A numerical search through films that contain tungsten for a wanted surface energy

The question is which of 10 films that contain tungsten has a surface energy of 1.8 J/m², within 0.1 J/m². I calculate the surface energy for one candidate at a time with PET-OMat-S in UPET 0.3.1. Earlier calculations give the following mean nearest-neighbour distance for the candidates.

```
candidate       crystal structure    film  mean nearest-neighbour distance (Å)
TiWSi2Ge2(110)               F222   4.1 Å                                 2.48
Li4WO4(101)                  I4/m   8.8 Å                                 1.90
VCo2WSi2(010)              Pmc2_1  20.4 Å                                 2.34
Ta3WO8(010)                  Cmmm   3.5 Å                                 1.99
WMoSi3Ge(110)                P4mm   9.1 Å                                 2.56
WN(11-20)                 WC type   7.1 Å                                 2.14
Nb2W3Mo2(100)                C2/m   4.9 Å                                 2.63
TiW4(001)                    C2/m   8.2 Å                                 2.61
WAs2(100)                    C2/m   4.0 Å                                 2.55
WMo(010)                     Cmme   4.4 Å                                 2.58
```

Among films that contain tungsten, a larger mean nearest-neighbour distance has mostly gone with a higher surface energy in earlier results. I let this guide my choice. The first candidate is TiW4(001), which gives 3.6 J/m². Since the result exceeds the target, I choose WN(11-20), with a smaller mean nearest-neighbour distance of 2.14 Å. It yields 1.8 J/m². This crystal is the one I was looking for, so the search ends here.